This section records a search among 10 sheets that contain tellurium for one with an effective electron mass of 0.16 mₑ, with a tolerance of 0.01 mₑ. Candidates are calculated one after another with PBE+D3(BJ) using CP2K.

The following table lists the minimum direct gap of the candidates, drawn from calculations carried out earlier.

| candidate | form | minimum direct gap (eV) |
|---|---|---|
| Sb6Te6Se2S | 2 layers | 0.4 |
| GaTe | single layer | 1.9 |
| GaInTeSe | 2 layers | 1.0 |
| Al2TeSe | 3 layers | 1.2 |
| AlGaIn2Te2Se2 | single layer | 1.2 |
| In4TeSe2S | single layer | 1.4 |
| Sb2Te3 | single layer | 1.0 |
| BiSbTe3 | 2 layers | 0.5 |
| BiSb3Te6 | single layer | 0.9 |
| BiSbTe2Se | 3 layers | 0.3 |

The choice is guided by earlier results for sheets that contain tellurium: within that group, those with a larger minimum direct gap mostly show a larger effective electron mass.

First, BiSb3Te6 is calculated, giving an effective electron mass of 0.10 mₑ. This is too low, so the next candidate has a larger minimum direct gap: Al2TeSe, with 1.2 eV. It gives 0.41 mₑ. Since the result exceeds the target, GaInTeSe is chosen next for its smaller minimum direct gap of 1.0 eV. Its value is 0.16 mₑ. This is the crystal sought, as its value is close enough to 0.16 mₑ.